Question: which of 13 crystals of space group Fd-3m has an elastic constant C11 of 365.01 GPa, within 10.00 GPa? The elastic constant C11 is calculated for one candidate at a time, with MACE-MPA-0 in MACE. Known mean nearest-neighbour distance values for the candidates, from earlier calculations:

| candidate | mean nearest-neighbour distance (Å) |
|---|---|
| Zr3N4 | 2.144 |
| Sc2Ti2O7 | 1.999 |
| RbOs2Se6 | 2.614 |
| Lu2Zr2O7 | 2.143 |
| Ta2Hg2O7 | 2.076 |
| Cd2Sb2O7 | 2.068 |
| KRu2S6 | 2.444 |
| Ta2Zn2O7 | 2.044 |
| KFe2S6 | 2.366 |
| KTe2O6 | 2.132 |
| Ga2Ge2O7 | 1.932 |
| CsAlSe2 | 2.883 |
| CdNiO2 | 2.208 |

Earlier results for crystals of space group Fd-3m show that those with a larger mean nearest-neighbour distance mostly have a lower elastic constant C11. This guides the choice. The first calculation, for CdNiO2, gives 280.98 GPa. The result lies below the target. The next candidate therefore has a smaller mean nearest-neighbour distance: Ta2Zn2O7, at 2.044 Å, which gives 258.70 GPa. For Ta2Zn2O7 the value went the wrong way. The mean nearest-neighbour distance alone does not decide the outcome. To bring the value up, Ga2Ge2O7 is chosen (mean nearest-neighbour distance 1.932 Å, smaller). Result: 391.75 GPa. On a linear estimate, the required mean nearest-neighbour distance is about 1.955 Å. The nearest remaining crystal, Sc2Ti2O7 with 1.999 Å, gives 367.48 GPa. It meets the target of 365.01 GPa. This is the crystal sought.